## Setting the mean nearest-neighbour distance of RuB2 (Pmmn) through the choice of thickness of a film with (100) faces

At which thickness of a film with (100) faces does the mean nearest-neighbour distance of RuB2 (Pmmn) reach 1.8719 Å, within 0.0020 Å? PET-MAD-S 1.6 calculations in UPET answer this. The available settings are 5.7, 7.1, 8.6 and 10 Å, and no others.

The run at 5.7 Å comes first and returns 1.8482 Å.

An extreme setting was tried first. Its result falls short of the target, which leaves settings on one side only. Next: 7.1 Å, with 1.8727 Å. The result is close enough to 1.8719 Å, and the search ends here.